Let's find which of 9 crystals of space group P4/mmm reaches a mean nearest-neighbour distance of 2.751 Å, within 0.030 Å. The mean nearest-neighbour distance of each candidate comes from rSCAN in VASP, one at a time. Here's the mean atomic mass of each candidate, known before we start.

| candidate | mean atomic mass (u) |
|---|---|
| PbSbNO2 | 74.99 |
| Al4GaIr5 | 113.88 |
| La2TeS | 109.37 |
| NiMo | 77.32 |
| TiAlCo2 | 48.18 |
| Ba2GeSnO6 | 56.20 |
| AgPt | 151.48 |
| Ca2TaAlO6 | 38.41 |
| NbNi2Rh | 78.30 |

The choice is guided by earlier results for crystals of space group P4/mmm, in which a higher mean atomic mass mostly came with a larger mean nearest-neighbour distance.

First we calculate Al4GaIr5. The result is 2.592 Å. The result is below the target, so we pick a crystal with a higher mean atomic mass, namely AgPt at 151.48 u, and get 2.769 Å. This result falls within the tolerance, which makes this crystal the one being looked for.